The question addressed here is what pressure gives H4CSN2 (P2_1/c) a refractive index at 589 nm with excitons of 1.86, to within 0.01. Each step is a calculation with HSE06+BSE, carried out in VASP. The calculations use structures previously relaxed with a different method, HSE06+D3. The available settings are limited to 0, 2, 4 and 8 GPa.

At 0 GPa, the starting point, the result is 1.80. An undershoot at the very first run, which used the outermost setting, leaves a single direction open. Moving one step in that direction, to 4 GPa, gives 1.91. A straight line through the last two runs reaches the target at about 2.2 GPa. The nearest available setting is 2 GPa, which gives 1.86. This is within the tolerance of the target, so the search ends here.

The table below lists every run described above, in the order in which they were carried out.

```
pressure (GPa)	refractive index at 589 nm, with excitons
0	1.80
4	1.91
2	1.86
```